### Screening of crystals that contain tin for a chosen elastic constant C44

The aim is to identify, among 14 crystals that contain tin, one with an elastic constant C44 of 28 GPa (within 1 GPa), calculating candidates one after another with MACE-MPA-0 in MACE. From earlier calculations, the formation energy is already known for every candidate. These values are collected below.

| candidate | formation energy (eV/atom) |
|---|---|
| Ba2Zr3SnO9 (P4/mmm) | −3.06 |
| Ge2SnTeSe2 (P3m1) | −0.25 |
| SrCaSn2O6 (Fm-3m) | −2.28 |
| GdPtSn2 (P4/mmm) | −0.62 |
| Ge3Sn2Pb3 (P3m1) | 0.22 |
| LiAu2Sn2Pb (R3m) | −0.26 |
| Sn5Te4Se (I4/mmm) | −0.32 |
| Ni6Cu2AuSn3 (P-3m1) | −0.13 |
| Sn3Te2S (P-3m1) | −0.33 |
| Mn3Al3IrSn (P-6m2) | −0.11 |
| Sn6SeS5 (P-3m1) | −0.41 |
| LaSn3 (Cu3Au type) | −0.59 |
| CoAuSn (I4/mmm) | 0.06 |
| Ni3Cu3Sn2 (R3m) | −0.04 |

In earlier results for crystals that contain tin, a higher formation energy usually came with a lower elastic constant C44. Candidates were selected with this in mind.

The first candidate is CoAuSn, with a calculated elastic constant C44 of 13 GPa. Since the value falls short, a candidate with a lower formation energy comes next. That is LaSn3 (−0.59 eV/atom), which gives 30 GPa. A straight line through the last two results puts the target at a formation energy of about −0.51 eV/atom. Of the remaining candidates, Sn6SeS5 comes nearest (−0.41 eV/atom) and gives 33 GPa. This step, to Sn6SeS5, took the result away from the target despite the rule of thumb, and the formation energy is therefore not all that matters. As the value is above the target, Ni6Cu2AuSn3 is chosen next for its higher formation energy of −0.13 eV/atom, and it gives 29 GPa. Hence this crystal is the one being looked for, and no further candidates need to be examined.